The task is to pick from 10 crystals of two elements one whose band gap is 3.514 eV, to within 0.100 eV. I run PBE calculations in VASP for one candidate after another. I took the crystal structures from earlier relaxations with PBE+D3(BJ). Below is the mean atomic mass of every candidate, known before the search.

```
candidate	structure	mean atomic mass (u)
MoS2	R3m	53.36
ZrCl4	P2/c	46.60
WTe2	Pmn2_1	146.35
CdI2	CdI2 type	122.07
MoBr3	P6_3/mcm	83.92
HfCl4	P2/c	64.06
TaTe2	P6_3/mmc	145.38
SnO	P4/nmm	67.35
SnCl4	P2/c	52.10
ZrS2	CdI2 type	51.78
```

Among crystals of two elements, a higher mean atomic mass has mostly gone with a smaller band gap in earlier results, and this guides my choice.

For SnCl4, my first candidate, I obtain 2.325 eV. Since that falls short, I pick ZrCl4, with the lower mean atomic mass of 46.60 u. Its result is 3.578 eV. With this I have found the crystal for the target of 3.514 eV after two runs.